**Screening crystals that contain lithium by formation energy**

We ask which of 11 crystals that contain lithium has a formation energy of -3.15 eV/atom, within 0.10 eV/atom. We compute the formation energy for one candidate at a time with MACE-MPA-0 in MACE.

The following table lists the volume per atom of every candidate from earlier calculations.

```
candidate      structure  volume per atom (Å³)
LiInPt2           P4/mmm                  16.0
Li3SbS4            I-43m                  19.8
LiRePb2O6          Fm-3m                  12.9
LiAuSb            P4/nmm                  23.1
Na3LiCu4O4          Imm2                  15.0
NaLi2Ga3Se3S3       P31m                  19.0
Na2Li2SO             R3m                  16.0
LiInTe2            Fd-3m                  27.5
NaLiLa2Ti4O12         P1                  11.8
LiAl5O8             Pmna                   9.1
LiInS2              P3m1                  23.7
```

In earlier results for crystals that contain lithium, a larger volume per atom usually accompanies a higher formation energy. Candidates are chosen with this in mind.

Our first candidate, Na3LiCu4O4, yields -1.11 eV/atom. This exceeds the target. The next candidate has a smaller volume per atom. We choose LiAl5O8, with 9.1 Å³, which yields -3.09 eV/atom. This lies within the tolerance, so this crystal is the one looked for.